Matching a target maximum gap near the Fermi level among point defects in crystals that contain nitrogen

Which of 11 point defects in crystals that contain nitrogen has a maximum gap near the Fermi level of 1.271 eV, within 0.100 eV? The maximum gap near the Fermi level is calculated for one candidate at a time with PBE in VASP 6.6.1.

Earlier calculations give the distance to the site's neighbours for each candidate. They are listed below.

| candidate | crystal structure | defect | mean distance to neighbours (Å) |
|---|---|---|---|
| Sc2InN3 | P-3m1 | Pb-doped, cell of 36 atoms | 2.42 |
| MgGeN2 | R-3m | Ag-doped, cell of 28 atoms | 2.31 |
| BN | – | O-doped, sheet, cell of 32 atoms | 1.50 |
| AlBN2 | P3m1 | Mg-doped, cell of 36 atoms | 1.94 |
| Ge3N4 | I-43d | Al-doped, cell of 28 atoms | 1.87 |
| YScGaN3 | P3m1 | O-doped, −3% biaxial strain in the (0001) plane, cell of 24 atoms | 2.32 |
| ScAl2Ga3N6 | P31m | 16.7% Pb | 2.31 |
| AlGa2N3 | R3 | Ge-doped, cell of 48 atoms | 1.93 |
| Mg4ZrN4 | P-43m | Cu-doped, cell of 36 atoms | 2.16 |
| Si2GeN4 | I-42d | C-doped, cell of 28 atoms | 1.86 |
| Al5GaN6 | Cm | 8.33% O | 1.98 |

Earlier results for point defects in crystals that contain nitrogen show that a larger distance to the site's neighbours mostly goes with a smaller maximum gap near the Fermi level. This guides the choice among the candidates.

1. The first candidate is O-doped BN. Its maximum gap near the Fermi level comes out at 4.436 eV.
2. The result is above the target, so a crystal with a larger distance to the site's neighbours comes next. This is Al5GaN6 with 8.33% O, with 1.98 Å. Its result is 3.123 eV.
3. The result lies above the target. Next is Ag-doped MgGeN2, with a larger distance to the site's neighbours of 2.31 Å. It gives 1.300 eV.

This is the crystal that was sought. The search ends.